I have 14 crystals that contain hafnium to choose from, and I want one with a volume per atom of 7.39 Å³ within 0.60 Å³. I compute the volume per atom for one candidate at a time, with PBEsol in VASP 6.6.1.

The candidates are listed below with their known values of mean atomic mass.

```
candidate,structure,mean atomic mass (u)
SrHfBr6,Fm-3m,93.2
HfTaNO3,Pmm2,70.2
HfCuSn,P6_3mc,120.2
HfSi,NiAs type,103.3
HfH3,Cu3Au type,45.4
Hf3Al3W2Mo2N10,P1,65.8
HfS,WC type,105.3
YHf3,Cu3Au type,156.1
HfSi2N4,P2/m,41.5
Hf2PbSb4,I4/mmm,150.2
HfPbO3,cubic perovskite,86.7
HfC2,I4/mmm,67.5
Hf2C,R-3m,123.0
ScHf,WC type,111.7
```

Among crystals that contain hafnium, earlier results show that a higher mean atomic mass mostly goes with a larger volume per atom. I let this guide which candidate to try.

I started with HfTaNO3. Its volume per atom comes out as 10.69 Å³.

The value is above the target. I therefore chose Hf3Al3W2Mo2N10, with its lower mean atomic mass of 65.8 u, and got 9.91 Å³.

Above target, so the next candidate is HfH3, with a lower mean atomic mass of 45.4 u. It gives 7.12 Å³.

With this result, I have found the crystal I was looking for, after three runs.